Which of 10 crystals of two elements has a minimum direct gap of 1.58 eV, within 0.10 eV, is determined by calculating the minimum direct gap of one candidate at a time with LAK in VASP. Geometries were taken from a prior relaxation with rev-vdW-DF2.

The candidates and their known mean atomic mass are listed below.

| candidate | structure | mean atomic mass (u) |
|---|---|---|
| SiC | P-6m2 | 20 |
| ZrSe2 | CdI2 type | 83 |
| Si3H | P-3m1 | 21 |
| WSe2 | R3m | 114 |
| MoTe2 | P6_3/mmc | 117 |
| GeS | Pnma | 52 |
| SnS | Pnma | 75 |
| BN | P6_3/mmc | 12 |
| PbI2 | Cmce | 154 |
| BN | Fmm2 | 12 |

For crystals of two elements, earlier results indicate that the minimum direct gap is mostly smaller where the mean atomic mass is higher. This trend is used to select the next candidate. Starting with ZrSe2, the calculated minimum direct gap is 1.45 eV. As the result lies below the target, SnS is chosen next for its lower mean atomic mass of 75 u. It yields 1.47 eV. With the value too low, the next choice is GeS, whose mean atomic mass of 52 u is lower. The calculation gives 1.55 eV. The result agrees with the target of 1.58 eV within the tolerance, and this crystal is therefore the one that was sought.